Sought: a crystal among 9 crystals of space group I4_1md whose elastic constant C33 is 395.67 GPa, within 9.00 GPa. The elastic constant C33 is obtained with SevenNet-l3i5 in SevenNet, for one candidate at a time. Listed below, for each candidate, is the volume per atom as obtained in earlier calculations.

| candidate | volume per atom (Å³) |
|---|---|
| HfGeO4 | 11.29 |
| InIrO4 | 12.21 |
| GaIrO4 | 10.73 |
| NbN | 11.07 |
| HfVO4 | 11.56 |
| NbAs | 17.85 |
| TaAs | 17.67 |
| CrFeB2 | 8.28 |
| AlIrO4 | 10.11 |

Among crystals of space group I4_1md, a larger volume per atom has mostly been found together with a lower elastic constant C33 in earlier results, and the selection was guided accordingly.

The search begins with NbAs, which gives 203.41 GPa. A crystal with a smaller volume per atom is required, as the last value is too low. NbN, whose volume per atom is 11.07 Å³, yields 401.91 GPa. The target 395.67 GPa is thereby met, so this crystal was taken as the one looked for.